This exercise looks for a band gap of 3.908 eV, within 0.100 eV, among 14 crystals that contain aluminium. Candidates are run one after the other with PBEsol in GPAW 26.7.0. These calculations start from structures relaxed with LDA.

The following table gives the known mean atomic mass for each candidate.

```
candidate            mean atomic mass (u)
GaAlAs2 (P-4m2)                      61.6
Al8Co3 (C2/m)                        35.7
YScAl2N4 (P2/m)                      30.5
Sc4Al2CuAg (P4/mmm)                  50.7
MgSc2ZnAl2O8 (Imm2)                  25.8
Sc2AlIn3N6 (P31m)                    45.4
AlCo6W (P4/mmm)                      70.6
ScZnAlO4 (Imma)                      28.8
La2AlFeO6 (P4/mmm)                   45.7
Al2GaInO6 (R3)                       33.5
AlCo (CsCl type)                     43.0
Sc2AlInN4 (Pmm2)                     36.0
AlGa3Sb4 (Pmm2)                      90.4
AlInS3 (P6_3/mmc)                    47.6
```

Earlier results for crystals that contain aluminium show that those with a higher mean atomic mass mostly have a smaller band gap. This guides the choice of the next candidate. The first candidate is AlCo6W. Its band gap comes out as 0.000 eV. Since the value is below the target, the next choice is MgSc2ZnAl2O8, whose mean atomic mass is lower at 25.8 u. The result is 3.913 eV. This crystal meets the target of 3.908 eV, and the search stops here.